For 12 crystals of space group Fd-3m, the aim was to find one with an elastic constant C12 of 92.99 GPa, within 4.00 GPa. The elastic constant C12 was obtained one candidate at a time, with SevenNet-l3i5 in SevenNet. Listed below is the mean nearest-neighbour distance of each candidate, taken from earlier calculations.

<table>
<tr><th>candidate</th><th>mean nearest-neighbour distance (Å)</th></tr>
<tr><td>Sr2NF</td><td>2.638</td></tr>
<tr><td>Mn2Sb2O7</td><td>2.026</td></tr>
<tr><td>La2Zr2O7</td><td>2.190</td></tr>
<tr><td>Lu2Mn2O7</td><td>1.992</td></tr>
<tr><td>Lu2Zr2O7</td><td>2.145</td></tr>
<tr><td>Sc2Ti2O7</td><td>2.000</td></tr>
<tr><td>Sc2Hf2O7</td><td>2.101</td></tr>
<tr><td>Sc2Zr2O7</td><td>2.129</td></tr>
<tr><td>Sc2Sn2O7</td><td>2.101</td></tr>
<tr><td>SnS2</td><td>2.601</td></tr>
<tr><td>Cd2Ru2O7</td><td>2.021</td></tr>
<tr><td>SnTe2</td><td>2.986</td></tr>
</table>

The candidates were chosen with the help of earlier results for crystals of space group Fd-3m, in which a larger mean nearest-neighbour distance mostly goes together with a lower elastic constant C12. The search was started with Sc2Ti2O7, which gave 111.53 GPa. The result exceeded the target, and Lu2Zr2O7, whose mean nearest-neighbour distance was 2.145 Å, was chosen for its larger mean nearest-neighbour distance. It gave 94.04 GPa. This lies within the tolerance, and the search was stopped after two runs, with this crystal as the result.